### Looking through crystals of space group R3 that contain silicon for a crystal with a given density

Among 12 crystals of space group R3 that contain silicon, we look for a density of 11.346 g/cm³, give or take 0.300 g/cm³. The candidates are calculated one after another using PET-OMat-S in UPET.

For every candidate, the mean atomic mass is already known and listed here.

| candidate | mean atomic mass (u) |
|---|---|
| Co3PdSi4 | 49 |
| Mn4Si3Ge | 47 |
| FeRe3Si4 | 91 |
| MnCrIr6Si8 | 93 |
| Ni3IrSi4 | 60 |
| NiRu3Si4 | 59 |
| NiIr3Si4 | 93 |
| FeCo3Si3Ge | 49 |
| Si7C | 26 |
| Co3RuSi4 | 49 |
| TaCr3Si4 | 56 |
| Ca3SiGe5 | 57 |

Among crystals of space group R3 that contain silicon, a higher mean atomic mass has mostly gone with a higher density in earlier results, which helps us decide what to try.

First up is Si7C. Its density is 2.717 g/cm³. Too low. We move to FeRe3Si4, whose mean atomic mass is higher at 91 u, and get 11.357 g/cm³. With this result within the tolerance, we have found our crystal after two runs in total.